At which biaxial strain in the plane normal to [001] does the volume per atom of WSe2 (rutile) come to 21.27 Å³, within 0.02 Å³? The following runs with r2SCAN in the unnamed plane-wave code settle this. The workflow can run calculations only at -3, -0.98, -0.72, 0 and +4.73 %.

The search begins with a run at -0.98 %, which gives 21.22 Å³. So far the result is too low, and stretching a crystal usually gives it more volume. The search therefore moves to 0 %, on the side that corrects this, and obtains 21.41 Å³.

Drawing a straight line through the last two results, we expect the target near -0.72 %. We run the closest available setting, -0.72 %, and get 21.27 Å³. Since this is close enough to 21.27 Å³, within the tolerance, no further runs are needed. The search took three runs in total.

All runs described so far are summarized below, listed in the order they were performed.

| strain (%) | volume per atom (Å³) |
|---|---|
| -0.98 | 21.22 |
| 0 | 21.41 |
| -0.72 | 21.27 |